Finding a crystal with a chosen minimum direct gap among crystals that contain indium

This section searches 12 crystals that contain indium for a minimum direct gap of 0.78 eV, with a tolerance of 0.07 eV. The minimum direct gap is calculated for each candidate in turn, with LDA in CP2K. The crystal structures had been relaxed with PBEsol before these calculations. Below, each candidate is listed with its mean atomic mass, which is known beforehand.

| candidate | structure | mean atomic mass (u) |
|---|---|---|
| InAsO4 | P3_121 | 42 |
| AlIn3O6 | R32 | 47 |
| Y2InN3 | P-3m1 | 56 |
| Al3In2Sb5 | R3m | 92 |
| Sc2AlInO6 | P-6m2 | 33 |
| AlGa3In2P6 | Cm | 54 |
| Al3In2P5 | R3m | 47 |
| YScInN3 | I4mm | 48 |
| YSc4In2N7 | Cm | 43 |
| Ga3In2N5 | R3m | 51 |
| MgGa3InCdO8 | R3m | 42 |
| Al3In2As5 | Imm2 | 69 |

Among crystals that contain indium, a higher mean atomic mass has mostly gone with a smaller minimum direct gap in earlier results, and the search uses this as a guide.

For the first candidate, Sc2AlInO6, the result is 2.69 eV. Too high, so Al3In2As5 is tried next, with a higher mean atomic mass of 69 u. Its result is 0.78 eV. That matches the target of 0.78 eV, and the search stops with this crystal.